Calculations with PBEsol in VASP 6.6.1 serve to find the strain along [001] under uniaxial stress at which the uniaxial stress of NaZnP (P4/nmm) equals 1.8 GPa within 0.2 GPa. No settings other than -3, -1.5, +1.5 and +3 % were accessible to the calculations.

Starting at -1.5 %, the result is -1.1 GPa.

The result is too low, and because more stretching needs more tensile stress, the search moves to +1.5 %, where the value is 1.0 GPa.

By a linear estimate from the last two runs, the target lies at about +2.6 %. The nearest setting, +3 %, yields 1.8 GPa.

This is close enough to the target, and three runs suffice.